**Search over biaxial strain in the (001) plane for a target volume per atom of FeNi3 (Cu3Au type)**

At which biaxial strain in the (001) plane does FeNi3 (Cu3Au type) reach a volume per atom of 11.46 Å³, within 0.02 Å³? This is determined by calculations with HSE06 in the unnamed code. The permitted settings are -1.2, 0, +1.2 and +2.4 %. No other values can be requested.

Run 1: 0 %, result 11.26 Å³.

Value so far: too low. Physically, stretching a crystal usually gives it more volume. The search therefore moves to +1.2 %, with the result 11.38 Å³.

From the last two points, a straight line predicts the target at about +2.0 %. Running at +2.4 %, the nearest available value, gives 11.46 Å³.

This is within the tolerance, and the search ends.